This search looks for the biaxial strain in the (001) plane that brings the volume per atom of Ta6GeSn (Pm-3) to 18.23 Å³, to within 0.01 Å³, using PET-OMat-S calculations in UPET. Runs are available only at the following settings: 0, +0.5, +1 and +1.5 %.

A first calculation at 0 % gives 18.16 Å³. The current value is too low. Since stretching a crystal usually gives it more volume, the next run uses +1 %, which gives 18.30 Å³. Drawing a straight line through the last two results puts the target near +0.50 %. The next run uses +0.5 % and gives 18.23 Å³. The target of 18.23 Å³ is met within the tolerance after three runs.